Matching a wanted volume per atom among crystals of three elements

The question is which of 12 crystals of three elements has a volume per atom of 23.40 Å³, within 0.60 Å³. The volume per atom is calculated with PBEsol in VASP, for one candidate at a time.

The following table gives the mean atomic mass of every candidate. This property is known in advance.

| candidate | mean atomic mass (u) |
|---|---|
| ZrTiO4 (R-3m) | 33.8 |
| CsLiS (P6_3/mmc) | 57.3 |
| YScN2 (Fd-3m) | 40.5 |
| Fe9CoPd2 (P4/mmm) | 64.5 |
| MnFeO2 (C2/m) | 35.7 |
| MgZn3Se4 (P-4m2) | 67.0 |
| ZrHfSe4 (Cmmm) | 97.6 |
| La2NiO4 (Cmce) | 57.2 |
| W2MoO9 (P4/mmm) | 50.6 |
| SrCoO3 (cubic perovskite) | 38.9 |
| Zr2RuN3 (P-3m1) | 54.3 |
| GaBiH6 (Fm-3m) | 35.6 |

The choice is guided by earlier results. For crystals of three elements, those with a higher mean atomic mass mostly show a larger volume per atom.

The first calculation is for GaBiH6. Its volume per atom is 13.88 Å³. This falls short of the target. The next crystal, Fe9CoPd2, has a higher mean atomic mass of 64.5 u. Its result is 11.94 Å³. The result for Fe9CoPd2 goes the wrong way. The mean atomic mass is therefore not the only factor. The search continues. Since the value is too low, the next choice is ZrHfSe4, with a higher mean atomic mass of 97.6 u. The result is 25.59 Å³. Since this is too high, MgZn3Se4 is chosen next. Its mean atomic mass, 67.0 u, is lower. It gives 23.30 Å³. This crystal is the one sought. The search took four runs.